The aim here is to find the strain along [111] under uniaxial stress at which the density of C (diamond) reaches 3.58 g/cm³, within 0.01 g/cm³. This is done with calculations using r2SCAN in the unnamed plane-wave code. Only a fixed set of settings is available for the runs, namely -2.4, -1.2, 0, +1.2 and +2.4 %.

Starting at 0 %, the calculated value is 3.54 g/cm³.

The current result is too low. From physics it is known that stretching a crystal usually lowers its density. Following this, the next run used -1.2 % and gave 3.57 g/cm³. Since this lies within the tolerance, no further runs are needed.